# Finding the biaxial strain in the (0001) plane that gives LaLuO3 (P3m1) a desired static permittivity

To find out which biaxial strain in the (0001) plane gives LaLuO3 (P3m1) a static permittivity of 22.9, within 0.2, we carry out a series of PBEsol calculations in VASP 6.6.1. Calculations are available only at the following settings: -2, -1, 0, +1 and +2 %.

A first calculation at 0 % yields 21.1.

That falls short of the target. To learn which direction helps, we make a second run at +2 %, which gives 23.0. This is close enough to 22.9 to end the search, which took two runs in total.